### Biaxial strain in the (0001) plane required for a given volume per atom in Co3Pd (R-3m)

The biaxial strain in the (0001) plane at which Co3Pd (R-3m) attains a volume per atom of 11.15 Å³, within 0.02 Å³, is sought through calculations with PBEsol in VASP. Values exist only at -3, -2, -1 and 0 %, with no intermediate settings.

Initially, at -1 %, the value is 11.46 Å³. The value so far is too high. Since stretching a crystal usually gives it more volume, the next run uses -3 %, which gives 11.14 Å³. The result matches the target of 11.15 Å³ within the tolerance, so the search ends after two runs.